Which pressure gives the wanted maximum atomic spin moment for ZrFe3Mo3Si6 (Cmm2)

Target: a maximum atomic spin moment of 1.94 μB for ZrFe3Mo3Si6 (Cmm2), within 0.02 μB. I vary the pressure and calculate with PBE, using the unnamed plane-wave code. I have no settings other than 0, 5, 10, 15 and 20 GPa to work with.

At 0 GPa the result is 2.02 μB.

I started at one end of the available settings and the value was too high. Every remaining setting lies on one side. With 10 GPa the value is 1.84 μB.

The last two points, joined by a straight line, put the target near 4.4 GPa. Closest available: 5 GPa. It gives 1.93 μB.

This result is within the tolerance, so no further runs are needed.